**KNa2Sb (Heusler): pressure required for a given lattice thermal conductivity at 300 K**

Task: find the pressure at which the lattice thermal conductivity at 300 K of KNa2Sb (Heusler) reaches 3.4 W/(m K), within 0.2 W/(m K). Calculations use PET-MAD-S 1.6 in UPET 0.3.1. The search is confined to 0, 1.5, 3 and 6 GPa, since runs are possible at these settings only.

A first run at 0 GPa gives a value of 1.4 W/(m K).

With 3 GPa, the next run gives 3.3 W/(m K). This follows from the first run, which used the outermost setting and returned a value that was too low, so only one side of the range was left to search. That meets the target of 3.4 W/(m K) within the set tolerance, so no further runs are needed.